# Locating the uniaxial strain along z that yields a desired energy above the undeformed crystal for TiO2 (rutile)

We determine the uniaxial strain along z at which TiO2 (rutile) attains an energy above the undeformed crystal of 9 meV/atom to within 1 meV/atom, using PBE in the unnamed code. Calculations are available only at -3, -2.4, -1.2 and -0.6 %.

The first run, at -3 %, gives 15 meV/atom. The value obtained so far is too high. It is known that the energy rises as the crystal is deformed further, so the search moves to -1.2 % and obtains 2 meV/atom. Between -3 % and -1.2 % the result crosses the target, so the run at -2.4 % follows, giving 10 meV/atom. The result is close enough to the target of 9 meV/atom, so no further runs are needed.